This memo sets out a search among 11 point defects in crystals that contain indium for a maximum gap near the Fermi level of 0.58 eV within 0.03 eV, calculating one candidate at a time with PBE+D3(BJ) in VASP 6.6.1. Values of distance to the site's neighbours from earlier calculations are available for all candidates and are given here.

```
candidate    crystal structure                                                                defect  mean distance to neighbours (Å)
AlInO3                     R3m                                                               8.33% N                           1.9123
GaInS2                  P6_3mc                                            Pb-doped, cell of 32 atoms                           2.7005
In4TeSeS2                 P3m1                                            Br-doped, cell of 32 atoms                           2.8436
Ga2In6Se5S3               P3m1                                                              5.56% Pb                           2.7454
GaIn3Se3S                 P3m1                      8.33% Sn, −2% biaxial strain in the (0001) plane                           2.6210
GaInSeS                     Cm                                            Cl-doped, cell of 36 atoms                           2.7615
Ga3InS4                   P3m1                                            Si-doped, cell of 32 atoms                           2.2691
GaInTeSe                   R3m  As-doped, −2.4% biaxial strain in the (0001) plane, cell of 28 atoms                           2.5992
In2SeS                   P-6m2                                                                25% Zn                           2.4158
Ga2In2Se3S                P3m1                                            Sn-doped, cell of 32 atoms                           2.6680
Ga4In2Se3S3                 Cm                                                              12.5% Si                           2.3375
```

Earlier results for point defects in crystals that contain indium show that those with a larger distance to the site's neighbours mostly have a smaller maximum gap near the Fermi level. This guides the choice of candidates.

1. The first candidate is Ga2In6Se5S3 with 5.56% Pb, with a maximum gap near the Fermi level of 0.24 eV.
2. The value falls short of the target. We therefore moved to As-doped GaInTeSe, whose distance to the site's neighbours is smaller at 2.5992 Å, and obtained 0.47 eV.
3. This is below the target, so a crystal with a smaller distance to the site's neighbours was chosen next: In2SeS with 25% Zn, whose distance to the site's neighbours is 2.4158 Å. It gives 0.46 eV.
4. The result for In2SeS with 25% Zn moved away from the target, contrary to the rule of thumb, so the distance to the site's neighbours is not the only factor at work. Next comes Si-doped Ga3InS4, chosen for its smaller distance to the site's neighbours of 2.2691 Å because the last result was too low, and it yields 1.04 eV.
5. From the last two results, a linear estimate puts the target at a distance to the site's neighbours of roughly 2.3854 Å. Among those left, Ga4In2Se3S3 with 12.5% Si is nearest with 2.3375 Å. It yielded 0.58 eV.

This is the crystal sought, and the search ends after five runs.